The aim is to find, among 10 aluminium-doped crystals that contain oxygen, one with a change in volume per atom of −2.950 % to within 0.100 %. Each candidate is calculated in turn with PET-MAD-S 1.6 in UPET. Below is the distance to the site's neighbours of each candidate, as obtained in earlier calculations.

```json
[
  {"candidate": "In2Ag3BiO6", "crystal structure": "C2/m", "defect": "Al-doped, cell of 36 atoms", "mean distance to neighbours (Å)": 1.958},
  {"candidate": "SiGeSn2O8", "crystal structure": "Imm2", "defect": "Al-doped, cell of 48 atoms", "mean distance to neighbours (Å)": 1.921},
  {"candidate": "MgZnO2", "crystal structure": "R-3m", "defect": "Al-doped, cell of 28 atoms", "mean distance to neighbours (Å)": 1.982},
  {"candidate": "RhO2", "crystal structure": "P4_2/mnm", "defect": "Al-doped, cell of 24 atoms", "mean distance to neighbours (Å)": 1.898},
  {"candidate": "CdSnO3", "crystal structure": "R-3", "defect": "Al-doped, cell of 40 atoms", "mean distance to neighbours (Å)": 2.048},
  {"candidate": "MgZn2O3", "crystal structure": "I-4m2", "defect": "Al-doped, −2.4% biaxial strain in the (001) plane, cell of 30 atoms", "mean distance to neighbours (Å)": 1.789},
  {"candidate": "SiGeO4", "crystal structure": "Cmmm", "defect": "Al-doped, cell of 48 atoms", "mean distance to neighbours (Å)": 1.879},
  {"candidate": "MgO", "crystal structure": "wurtzite", "defect": "Al-doped, cell of 36 atoms", "mean distance to neighbours (Å)": 1.804},
  {"candidate": "HfNbSi2O8", "crystal structure": "I-4m2", "defect": "Al-doped, cell of 36 atoms", "mean distance to neighbours (Å)": 1.724},
  {"candidate": "Ag5Pb2O6", "crystal structure": "P-31m", "defect": "Al-doped, cell of 26 atoms", "mean distance to neighbours (Å)": 1.966}
]
```

For aluminium-doped crystals that contain oxygen, earlier results link a larger distance to the site's neighbours to a smaller change in volume per atom in most cases. Candidates are picked with this in mind.

The calculation for Al-doped HfNbSi2O8, the first candidate, yields a change in volume per atom of 0.017 %. The result exceeds the target. We move to a larger distance to the site's neighbours and take Al-doped SiGeO4 (1.879 Å), which yields 1.114 %. Contrary to the rule of thumb, the result for Al-doped SiGeO4 is further from the target. So the distance to the site's neighbours does not fully determine the outcome. The search goes on. Since the value is above the target, we turn to Al-doped CdSnO3, with a larger distance to the site's neighbours of 2.048 Å. It returns −2.934 %. This is within the tolerance, so this crystal is the one sought.